### Locating a crystal with a given minimum direct gap among crystals of space group R3m

A minimum direct gap of 3.3 eV is wanted, within 0.1 eV. The candidates are 15 crystals of space group R3m. Each is calculated in turn, with PBE in GPAW 26.7.0. For the structures, an earlier relaxation with LDA was used. Known values of mean atomic mass are given for all candidates in the following table.

| candidate | mean atomic mass (u) |
|---|---|
| MgHgS2 | 72.3 |
| GaIn3SbP3 | 78.6 |
| K2TaNbO6 | 44.8 |
| InCuPI | 84.1 |
| Sn4SeS7 | 64.9 |
| Y2Ni2SiTe | 75.1 |
| GaBSbAs | 69.3 |
| HgPbS2 | 118.0 |
| AlGaSbAs | 73.3 |
| Si3SnO8 | 27.6 |
| MgPbS2 | 73.9 |
| Sn4Se3S5 | 72.7 |
| CaPt3PbO8 | 73.9 |
| GaBP2 | 35.6 |
| AlInAsP | 61.9 |

For crystals of space group R3m, earlier results indicate that a higher mean atomic mass mostly goes with a smaller minimum direct gap. The candidates are chosen with this in mind.

First, HgPbS2 is calculated. The result is 1.1 eV. The value is too low. The next candidate, Sn4SeS7, has a lower mean atomic mass (64.9 u). For it, 0.9 eV is obtained. The result for Sn4SeS7 does not follow the rule of thumb. It is further from the target. More than the mean atomic mass must matter. The search continues. Since the value lies below the target, we choose Si3SnO8 for its lower mean atomic mass, 27.6 u. Its result is 3.3 eV. This is the crystal that was looked for, and the search ends.